We look among 9 crystals with the zinc-blende structure for one whose band gap is 1.1 eV, to within 0.1 eV. Each candidate is calculated separately with PBEsol+D3 in GPAW 26.7.0. Before these calculations, the structures had been relaxed with PBEsol.

The mean atomic mass is known for all candidates. Here it is:

| candidate | mean atomic mass (u) |
|---|---|
| AlP | 29.0 |
| BP | 20.9 |
| SiC | 20.0 |
| ZnS | 48.7 |
| BeTe | 68.3 |
| GaN | 41.9 |
| MgSe | 51.6 |
| BeSe | 44.0 |
| BAs | 42.9 |

Earlier results on crystals with the zinc-blende structure link the two properties. Where the mean atomic mass is higher, the band gap is mostly larger as well, and this guides which candidate to try.

The first crystal calculated is BeTe. Result: 3.0 eV. Above target. Next is AlP, with a lower mean atomic mass of 29.0 u. Result: 1.5 eV. The result is above the target, so we move to a lower mean atomic mass. BP has 20.9 u and gives 1.1 eV. This crystal meets the condition, and the search ends here.